Search over biaxial strain in the (100) plane for a target Fermi velocity in Fe2CoNi (P4/mmm)

For Fe2CoNi (P4/mmm), the biaxial strain in the (100) plane was sought at which the Fermi velocity equalled 2.486 ×10⁵ m/s to within 0.005 ×10⁵ m/s. All runs used TPSS in VASP. All calculations used structures previously relaxed at the PBEsol level. The available runs covered -1, -0.5, 0, +0.5 and +1 %, and nothing in between or beyond.

A first calculation at +1 % returned 2.424 ×10⁵ m/s. The initial setting was at one end of the range, and the result was too low. All remaining candidates lay on one side of it. The next run used +0.5 % and gave 2.436 ×10⁵ m/s. A straight line through the last two runs reached the target at about −1.58 %. The nearest available setting was −1 %, which gave 2.525 ×10⁵ m/s. The last two runs, joined by a straight line, indicated about −0.34 %. At −0.5 %, the closest available, the result was 2.485 ×10⁵ m/s. This satisfied the target value, 2.486 ×10⁵ m/s, within the tolerance. The search was stopped after four runs.